A target mean nearest-neighbour distance for SiO2 (P3_121): search over the share of Si replaced by Ti

For SiO2 (P3_121), a mean nearest-neighbour distance of 1.6408 Å is wanted, within 0.0050 Å. The share of Si replaced by Ti that gives it is found from PBE calculations in Quantum ESPRESSO 7.5. Available settings: 0, 33.3, 66.7 and 100 %. No other settings can be run.

At 0 %, a first value of 1.6263 Å is obtained. Too low a value was returned by the first run. That run had been made at an extreme setting. For this reason the remaining candidates all lie on one side, and 33.3 % is taken next. The result is 1.6532 Å. The target of 1.6408 Å is bracketed by 0 % and 33.3 %. These settings are neighbours, so nothing lies between them. Neither result is within the tolerance. 33.3 % gives the closest value, 1.6532 Å. The estimate from a straight line between the two is about 18 %.